### Finding the share of Te replaced by Se at which PdTe2 (CdI2 type) attains a chosen density

Using PET-OMAD-S in UPET 0.3.1, I searched for the share of Te replaced by Se at which the calculated density of PdTe2 (CdI2 type) equals 8.142 g/cm³ to within 0.020 g/cm³. Calculations can be carried out only at the following settings: 0, 37.5, 50, 87.5 and 100 %.

I began at 37.5 % and obtained 8.193 g/cm³. The result is too high, but one point cannot show the direction of change, so I added a run at 87.5 %. This gave 7.777 g/cm³.

With the target enclosed by the runs at 37.5 % and 87.5 %, the next calculation used 50 % and yielded 8.133 g/cm³. This is close enough to 8.142 g/cm³ to fall within the tolerance, so no further runs were needed. Between the computed settings, 8.142 g/cm³ would be reached exactly at approximately 48.1 %.